The task is to find the biaxial strain in the (100) plane at which the strain normal to the plane of BeCl2 (Ibam) reaches 0.8 %, within 0.2 %, using r2SCAN+D3(BJ) calculations in the unnamed plane-wave code. Runs are possible at -2, -1, +1 and +2 % only, so the answer has to be one of these settings.

The first run, at +1 %, gives -0.7 %.

So far the result is too low, and because a crystal that is stretched in a plane usually gets thinner across it, the search moves to -2 %. There the calculation gives 1.6 %.

According to a straight line through the two latest runs, the target should be met near -1.0 %. The nearest setting, -1 %, gives 0.8 %.

With this value inside the tolerance, the search stops after three runs.